The search concerns 11 crystals that contain selenium. The aim is to find one with a band gap of 1.5 eV ± 0.1 eV, calculating the candidates one at a time with PBE+D4 in the unnamed code. For all candidates, the mean atomic mass is known in advance. The values are as follows.

| candidate | structure | mean atomic mass (u) |
|---|---|---|
| ZnSe | zinc blende | 72.2 |
| As2Se | I4_1/amd | 76.3 |
| ZnSe | rock salt | 72.2 |
| Li2Se | antifluorite | 31.0 |
| MgSe | rock salt | 51.6 |
| SiSe2 | Ibam | 62.0 |
| SnSe2 | CdI2 type | 92.2 |
| GaSe | P-6m2 | 74.3 |
| BeSe | zinc blende | 44.0 |
| In3Se | Cu3Au type | 105.9 |
| MgSe | zinc blende | 51.6 |

The choice is guided by earlier results for crystals that contain selenium. In these, a higher mean atomic mass mostly accompanies a smaller band gap.

The first candidate is ZnSe (rock salt). Its band gap comes out as 0.0 eV. Since the value is too low, the search moves to a lower mean atomic mass. BeSe, with 44.0 u, gives 2.6 eV. The value lies above the target. Next comes SiSe2, which has a higher mean atomic mass, namely 62.0 u, and gives 1.5 eV. This crystal fulfils the condition. The search ends after three runs.